Problem: at which biaxial strain in the (0001) plane does the minimum direct gap of Cd2TeSe (P3m1) reach 0.80 eV, within 0.01 eV? We answer this with GLLB-SC calculations in GPAW 26.7.0. Structural relaxation was not part of these runs: it had been done before with PBE. Calculations are available only at the following settings: -1.5, 0, +1.5 and +3 %.

Starting at 0 %, the calculation yields 0.72 eV. This is too low. With one point we cannot tell which way to go, so a second run is made at +3 %. It gives 0.80 eV. Here the result meets the target within the tolerance, and the search is complete after two runs.